## Setting the biaxial strain in the (0001) plane to reach a chosen strain normal to the plane in Lu2O3 (P-3m1)

The aim is to find the biaxial strain in the (0001) plane that gives Lu2O3 (P-3m1) a strain normal to the plane of 0.754 %, to within 0.200 %. We run calculations with PBEsol in VASP to find it. Only the following settings are possible for the runs: -1.5, -0.75, +0.75 and +1.5 %.

The first result, at +1.5 %, is -1.672 %. The value so far is too low. We know that a crystal that is stretched in a plane usually gets thinner across it. So the next run used -0.75 %. It gave 0.840 %. This result is within the tolerance. The search took two runs in total.